Locating the strain along [0001] under uniaxial stress at which InAlSb2 (R3m) attains a given mean nearest-neighbour distance

At what strain along [0001] under uniaxial stress does the mean nearest-neighbour distance of InAlSb2 (R3m) reach 2.721 Å, within 0.001 Å? We answer this with PBE calculations in CP2K. Runs are limited to -3, -2, -1 and 0 %, and no intermediate settings are available.

Starting at 0 %, we obtain 2.742 Å. So far the value is too high. It is known that stretching a crystal usually moves its atoms apart. The search therefore moves to -1 %, which gives 2.734 Å. The last two results define a straight line that meets the target at about -2.6 %. At -3 %, the nearest setting available, the value is 2.720 Å. With this, the target of 2.721 Å is met within the tolerance, and the search stops here.